Aim: among 13 films that contain gold, find one with a work function of 4.414 eV, within 0.040 eV. Candidates are calculated one by one with PBE in VASP. Each candidate has a known mean nearest-neighbour distance from earlier calculations. They are as follows.

\begin{tabular}{lrrr}
\hline
candidate & crystal structure & film & mean nearest-neighbour distance (Å) \\
\hline
In2Au3Bi(010) & C2/m & 10.8 Å & 2.895 \\
InNiAuSn(11-20) & P3m1 & 6.3 Å & 2.616 \\
Hf4CuAu(100) & C2/m & 11.4 Å & 2.840 \\
ScGaAu(11-20) & P6\_3mc & 8.9 Å & 2.691 \\
Zr2Au(100) & I4/mmm & 5.0 Å & 2.898 \\
Mg7Ag2Au3(0001) & – & 13 Å, Ag at the surface & 2.705 \\
Al2Au(110) & antifluorite & 10.7 Å & 2.611 \\
In4CoAu(11-20) & R-3m & 6.8 Å & 2.667 \\
Co2Ni2AuPt(001) & – & 13 Å, Au at the surface & 2.527 \\
ScAu3(0001) & P6\_3/mmc & 9.6 Å & 2.884 \\
Mg3Au(0001) & P-3c1 & 8.6 Å & 2.790 \\
InAu2BiSb2(11-20) & R3m & 9.3 Å & 2.791 \\
Ni2AuSn(110) & Heusler & 8.8 Å & 2.635 \\
\hline
\end{tabular}

In earlier results for films that contain gold, the work function was mostly smaller where the mean nearest-neighbour distance was larger. This rule, limited to films that contain gold, informs the selection.

Starting with InAu2BiSb2(11-20), the result is 4.282 eV. Below the target, so the search moves to a smaller mean nearest-neighbour distance. Mg3Au(0001), with 2.790 Å, gives 3.316 eV. Against the rule of thumb, Mg3Au(0001) ends up further from the target. Clearly mean nearest-neighbour distance is not the only factor. The search goes on. Since the value is too low, Co2Ni2AuPt(001) is chosen for its smaller mean nearest-neighbour distance of 2.527 Å. Its result is 5.047 eV. Joining the last two points with a straight line gives a mean nearest-neighbour distance near 2.623 Å. InNiAuSn(11-20), with 2.616 Å, is nearest among the rest and gives 4.391 eV. Having found the crystal that meets the target, the search stops after four runs.